### Searching among crystals of space group Immm for a given formation energy

The problem is to find which of 8 crystals of space group Immm has a formation energy of −2.05 eV/atom, within 0.05 eV/atom. The formation energy is calculated with SCAN in VASP 6.6.1, for one candidate at a time. For each candidate, the volume per atom has already been calculated. The table gives these values.

```
candidate	volume per atom (Å³)
K2MgO2	17.84
K2ZnO2	17.40
Si3SnO8	8.84
Nb2NiSi2	14.12
K2PdO2	17.00
SiSn3O8	10.96
SiGeSn2O8	10.27
Nb2PtSi2	15.14
```

The choice is guided by a tendency seen in earlier results for crystals of space group Immm: a larger volume per atom mostly goes with a higher formation energy.

1. The first calculation, for K2PdO2, yields a formation energy of −1.25 eV/atom.
2. This is too high, so a crystal with a smaller volume per atom is taken next: SiSn3O8, with a volume per atom of 10.96 Å³. It gives −2.06 eV/atom.

This meets the requirement, and the search is complete after two runs.